# Adjusting the share of Ga replaced by In to reach a target lattice parameter c in GaN (wurtzite)

For GaN (wurtzite), the aim was to find the share of Ga replaced by In at which the lattice parameter c reaches 5.20 Å, to within 0.02 Å. The calculations were made with PET-OMat-S+D3(BJ) in UPET. Only the settings 0, 12.5, 50, 75 and 100 % can be run, and no values in between.

A first run at 75 % gave a value of 5.62 Å. This value is too high. As one run does not show which way to go, I tried 50 % next, which gave 5.48 Å. This was a step in the right direction but not a sufficient one, so I went on to 0 %. It gave 5.21 Å. With this result the target is met within the tolerance, after three runs.